Target: mean nearest-neighbour distance of Fe (I4/mmm) at 2.477 Å ± 0.003 Å. Variable: biaxial strain in the (001) plane. Method PBE, program VASP. Runs are available only at 0, +0.8, +1.6 and +2.4 %.

First run at 0 % gives 2.417 Å.

Value so far is too low. Since stretching a crystal usually moves its atoms apart, the next setting is +0.8 %, which gives 2.437 Å.

A line through the last two results gives about +2.40 %. Nearest setting is +2.4 %, result 2.475 Å.

That meets the tolerance. No further runs needed.

For reference, the runs in the order performed:

```
strain (%)	mean nearest-neighbour distance (Å)
0	2.417
0.8	2.437
2.4	2.475
```